**Identification of a crystal with a specified minimum direct gap among crystals of space group P-4m2**

From a set of 15 crystals of space group P-4m2, a crystal with a minimum direct gap of 1.7 eV, allowing a deviation of 0.2 eV, is to be found. Each candidate is calculated individually in GPAW at the HSE06@PBE level. Prior to these calculations, all structures were relaxed with PBEsol. Known values of the mean atomic mass for the candidates are collected in the table below.

```
candidate  mean atomic mass (u)
ZnPbS2                     84.2
MgHgS2                     72.3
NbInO4                     45.3
MgZn2Te3                   89.6
BeHgS2                     68.4
CdPbS2                     95.9
Hf2SiGeO8                  48.8
Y2I2NCl                    80.2
Cd4TeSeS2                  90.0
ZrSnC2                     58.5
Ca4Te3Se                   77.8
ZrHfO4                     55.6
Zr3HfO8                    48.3
CsMgAgSe2                  84.6
AlGa7Sb8                   93.1
```

For crystals of space group P-4m2, it is known from earlier results that a higher mean atomic mass is mostly accompanied by a smaller minimum direct gap. This trend is used to select the next candidate.

As the first candidate, Zr3HfO8 is calculated, and its minimum direct gap comes out as 6.2 eV. The last result exceeds the target. A candidate with a higher mean atomic mass is therefore calculated: AlGa7Sb8 (93.1 u), which yields 0.8 eV. From the last two results, a linear estimate points to a mean atomic mass of roughly 85.6 u. Among those left, CsMgAgSe2 is closest with 84.6 u. It returns 1.4 eV. A linear estimate from the last two results places the target near a mean atomic mass of 80.3 u. The closest remaining candidate is Y2I2NCl, at 80.2 u, which yields 1.6 eV. This is within the tolerance around the target of 1.7 eV, so this crystal is the one sought. The search is ended after four runs.